The aim is to find which of 12 crystals that contain copper has an electron mean free path at 300 K of 23.6 nm, within 0.8 nm. The electron mean free path at 300 K is calculated for one candidate at a time with r2SCAN in the unnamed code.

The table below lists the Drude plasma energy of every candidate, taken from earlier calculations.

```
candidate          Drude plasma energy (eV)
YInCu2 (Heusler)                      5.022
TiCu2 (P6/mmm)                        5.203
TiCu4Ru (F-43m)                       2.479
Cu2Sn (P4/nmm)                        8.245
Nb3AlCu2 (P4/mmm)                     5.146
CuAu3 (Cmmm)                          8.480
LaCu2 (P6/mmm)                        5.259
HfInCu2 (Heusler)                     5.603
TiCu4Ir (F-43m)                       3.206
Ni3CuSn2 (P6/mmm)                     4.626
Cu3Au (I4/mmm)                        8.244
SrCuAuGe2 (I-4m2)                     5.686
```

The choice was guided by earlier results for crystals that contain copper, among which those with a higher Drude plasma energy mostly also have a longer electron mean free path at 300 K.

The first candidate is SrCuAuGe2, and its electron mean free path at 300 K comes out as 8.3 nm.

Since the value is too low, the next candidate is CuAu3, with a higher Drude plasma energy of 8.480 eV. Its result is 23.2 nm.

This crystal is therefore the one the search was looking for.